**Finding the pressure that sets the lattice parameter a of Zr (hcp)**

The target is a lattice parameter a of 3.15 Å for Zr (hcp), with a tolerance of 0.01 Å. The pressure is varied, and each setting is calculated with optB86b-vdW in VASP 6.6.1. Only the values 0, 2, 4 and 6 GPa can be sampled in the calculations.

The starting point is 6 GPa. It gives 3.13 Å. The value so far is too low. We know that pressure usually shortens the lattice parameters. The next run therefore used 2 GPa. It gave 3.18 Å. The last two runs, joined by a straight line, point to about 4.4 GPa. At 4 GPa, the nearest available setting, the result is 3.16 Å. This is within the tolerance of the target. The search ends here.